I searched for the biaxial strain in the (11-20) plane at which the density of Zn3Cd2S5 (R3m) comes to 4.50 g/cm³, with a tolerance of 0.01 g/cm³, running PET-OMat-S+D3(BJ) in UPET 0.3.1. For this I'm restricted to runs at -3, -2, -1 and 0 %.

First I tried 0 %. That gives 4.46 g/cm³.

So far the value is too low. We know that stretching a crystal usually lowers its density, so the next setting I tried was -1 %. It gave 4.50 g/cm³.

That falls inside the tolerance, and the search took two runs in total.